A worked example: setting the mean nearest-neighbour distance of AlB5P6 (Cm) through the strain along [100] under uniaxial stress

This section shows how the strain along [100] under uniaxial stress needed for a mean nearest-neighbour distance of 1.9937 Å in AlB5P6 (Cm) can be found by calculation. We accept a deviation of 0.0007 Å and use PBE in VASP. Only the settings -1.6, -0.8, 0, +0.8 and +1.6 % are available for the calculations.

To begin with, we try +1.6 %, and the result is 2.0066 Å. Our result is too high, and we use what is known to decide the next step. As stretching a crystal usually moves its atoms apart, the appropriate setting is +0.8 %. With it we obtain 2.0038 Å.

If we draw a straight line through the last two runs, it meets the target at roughly −2.09 %. We therefore take the nearest available setting, −1.6 %, and obtain 1.9935 Å. Since this value is close enough to the target of 1.9937 Å, the search is complete. It took three runs.